**Share of Mo replaced by Ta as a means to set the lattice parameter a of W3Mo3B2P2 (Amm2)**

At which share of Mo replaced by Ta does the lattice parameter a of W3Mo3B2P2 (Amm2) come to 3.1876 Å, within 0.0100 Å? This is answered with PBE in CP2K 2026.2. Runs are available only at 0, 33.3, 66.7 and 100 %.

Starting at 100 %, the value is 3.2617 Å. Too high a result at the end of the range leaves only one direction open. The first run gave such a result. The next run therefore uses 33.3 %. It yields 3.1526 Å.

A straight line through the last two runs reaches the target at about 55 %. The nearest setting available is 66.7 %. It gives 3.2137 Å. No setting meets the target of 3.1876 Å. It lies between the results for 33.3 % and 66.7 %, which are neighbours. Both miss the tolerance. The nearest result is 3.2137 Å, from 66.7 %. Linear interpolation puts the target at about 52 %.